To establish the pressure that gives LaCu2 (P6/mmm) a mean nearest-neighbour distance of 2.7096 Å (tolerance 0.0040 Å), a series of optB88-vdW calculations was performed with SIESTA. Runs are available at 0, 2.5, 5, 7.5 and 10 GPa and at no other settings.

At 2.5 GPa, the initial run gave a value of 2.6890 Å. The next setting, 0 GPa, was selected on physical grounds: the value so far was too low, and pressure usually brings the atoms closer together. This run gave 2.7118 Å. With this value inside the tolerance, the search was concluded.